# Finding the biaxial strain in the (0001) plane that gives AlIn3O6 (R3) a chosen density

The question is at which biaxial strain in the (0001) plane the density of AlIn3O6 (R3) reaches 6.627 g/cm³. A tolerance of 0.010 g/cm³ is allowed. Calculations with PBE in GPAW answer it. Only the following settings can be computed: -1.6, -0.8, 0, +0.8 and +1.6 %.

The search begins at 0 %. This gives 6.509 g/cm³.
The value so far is too low. We know that stretching a crystal usually lowers its density. The next setting is therefore -0.8 %. It gives 6.569 g/cm³.
Draw a straight line through the last two points. It meets the target near -1.57 %. At -1.6 %, the closest setting, we get 6.629 g/cm³.
The result is close enough to 6.627 g/cm³. No further run is needed.

Each run described above appears once in the next table. The rows follow the order of the calculations.

\begin{tabular}{lr}
\hline
strain (\%) & density (g/cm³) \\
\hline
0 & 6.509 \\
-0.8 & 6.569 \\
-1.6 & 6.629 \\
\hline
\end{tabular}